# Choice of the biaxial strain in the (001) plane for a given band gap of Ge3SnSe2S2 (Pm)

Calculations with GLLB-SC in GPAW 26.7.0 are used to find at which biaxial strain in the (001) plane the band gap of Ge3SnSe2S2 (Pm) comes to 1.64 eV, within 0.07 eV. Relaxation of the structures was done earlier with rev-vdW-DF2, not with the method used here. The choice of setting is limited to -1.5, 0, +1.5 and +3 %.

First run: 0 %, giving 1.43 eV.

The value is too low, and the direction is not yet known. A run at +1.5 % gives 1.77 eV.

The results for 0 % and +1.5 % lie on either side of 1.64 eV. The two settings are neighbours, and both results miss the tolerance. +1.5 % is the closest, with 1.77 eV. A straight line between the results reaches the target at roughly +0.9 %.